The task is to find the share of Te replaced by S at which ZnCd2Te3 (C2) has a lattice parameter a of 14.23 Å, within 0.08 Å. The runs use r2SCAN in the unnamed plane-wave code. The setting must be one of 0, 16.7, 50, 83.3 and 100 %, as no other runs are possible.

At 50 %, the first run gives 13.42 Å.

Since the value is too low and a single run gives no direction, a second run follows at 0 %, with 14.26 Å. The search therefore ends here, after two runs, with a result close enough to 14.23 Å.